Which of 15 crystals that contain antimony has a minimum direct gap of 0.613 eV, within 0.100 eV? Candidates are run in turn with r2SCAN in GPAW.

Values of mean atomic mass, available for all candidates, are given in the following table.

```
candidate	structure	mean atomic mass (u)
Al4Sb3As	I-42m	68.5
TlSbS2	R-3m	97.6
AlGaIn4Sb6	Pm	107.2
Mg3Sb2	P-3m1	63.3
Al2InSbAs2	I-4m2	73.4
CoSbS	P2_13	70.9
In3SbP2	I-4m2	88.0
Al2SbP	R3m	51.7
Na3SbO4	I-43m	31.8
RbK2SbCl6	Fm-3m	49.8
GaAlSb2	Pmc2_1	85.1
Ga4InSb5	Cm	100.3
GaGe2SbTe5	Cm	108.3
Al2BiSb	R3m	96.2
Ba2AgSb	Heusler	126.1
```

Among crystals that contain antimony, a higher mean atomic mass has mostly gone with a smaller minimum direct gap in earlier results, and the search uses this to choose the next candidate.

Starting with CoSbS, the calculated minimum direct gap is 1.029 eV. This is too high, so a crystal with a higher mean atomic mass is next: GaAlSb2, with 85.1 u. It gives 0.836 eV. A straight line through the two latest points meets the target near a mean atomic mass of 101.5 u, so Ga4InSb5 (100.3 u) is chosen. Result: 0.271 eV. Linear estimate from the last two points: mean atomic mass about 91.1 u. The closest remaining candidate is In3SbP2, at 88.0 u, which yields 0.328 eV. Search closed without a match. From the results so far and the rule guiding the search, the wanted crystal should have a mean atomic mass between 85.1 u and 88.0 u, yet none of the untried candidates falls in that range. The closest result was that of GaAlSb2, at 0.836 eV.